Question: which of 11 crystals that contain zirconium reaches a density of 4.557 g/cm³, within 0.070 g/cm³? Candidates are taken one by one and calculated with rigid-ion Morse in LAMMPS.

Each candidate's mean atomic mass is known beforehand:

```
candidate            mean atomic mass (u)
ZrSnO4 (I4_1md)                      45.7
Zr2GeO6 (Immm)                       39.0
ZrTi3O8 (C2/m)                       30.2
Ba3CaZr4O12 (P-42m)                  50.4
Ba2ZrTiO6 (Pmm2)                     51.0
ZrSi3O8 (Fmm2)                       25.3
ZrTiO4 (I4_1/amd)                    33.8
ZrSi3O8 (Cmmm)                       25.3
SrCaZr2O6 (Fm-3m)                    40.6
ZrTiO4 (I4_1/a)                      33.8
Ba3Zr2TiO9 (P4/mmm)                  52.4
```

Earlier results for crystals that contain zirconium show that those with a higher mean atomic mass mostly have a higher density. This guides the choice of the next candidate.

Candidate 1 is SrCaZr2O6. The calculation gives 4.746 g/cm³. Too high, so a lower mean atomic mass is wanted next. Zr2GeO6, with 39.0 u, gives 6.230 g/cm³. Zr2GeO6 does not follow the rule of thumb: its result is further from the target. Other factors besides mean atomic mass play a part, so we go on. Since the value lies above the target, we take ZrSi3O8 (Fmm2), whose mean atomic mass is lower at 25.3 u. Its result is 1.982 g/cm³. Below the target. Next is ZrTiO4 (I4_1/amd), with a mean atomic mass of 33.8 u, which is higher. The calculation gives 4.549 g/cm³. This crystal is the one that was looked for, so the search stops here.